Question: at which shear strain between [110] and [001] does the mean nearest-neighbour distance of Ge (diamond) reach 2.455 Å, within 0.001 Å? Calculations with LDA in SIESTA 5.4.2 are used to find out. Calculations are limited to 0, +1.2, +2.4 and +3.6 %.

Beginning with +1.2 %, the value comes out at 2.449 Å.

Since the value is too low and the trend is unknown, a test run follows at +2.4 %: 2.443 Å.

Drawing a straight line through the two latest results points to roughly 0.0 %. At 0 %, the nearest setting, the value is 2.455 Å.

Target reached, and the search ends after three runs.